At which pressure does LaI3 (Cmcm) have a minimum direct gap of 1.45 eV, within 0.04 eV? This is determined with PBE+D3(BJ) calculations in the unnamed plane-wave code. The answer must come from runs at 0, 0.9, 2.1, 4.5, 9 and 15 GPa, since these are the only settings that can be computed.

Run 1 is at 0 GPa: 2.00 eV. The first run already used a setting at the end of the range, and its value came out too high. That leaves only the settings on one side of it, so the next run uses 2.1 GPa. It gives 1.82 eV. The last two runs, joined by a straight line, meet the target at roughly 6.42 GPa. The next run is at 4.5 GPa: 1.66 eV. A straight line through the last two runs reaches the target near 7.65 GPa. The nearest available setting, 9 GPa, gives 1.45 eV. With this result inside the tolerance, the search ends. It took four runs.